**Setting the pressure to get the target lattice parameter c for CrB (I4_1/amd)**

I wanted to find the pressure at which CrB (I4_1/amd) has a lattice parameter c of 15.600 Å (tolerance 0.010 Å), so I ran VASP with r2SCAN at several settings. The settings available to me are 0, 5, 10 and 15 GPa, and nothing in between.

The first calculation was at 5 GPa. It came out at 15.530 Å. The last result was too low, and since pressure usually shortens the lattice parameters, 0 GPa was the sensible next setting. That run gave 15.604 Å. That falls within the tolerance, so I did not need further runs. It took two runs in all.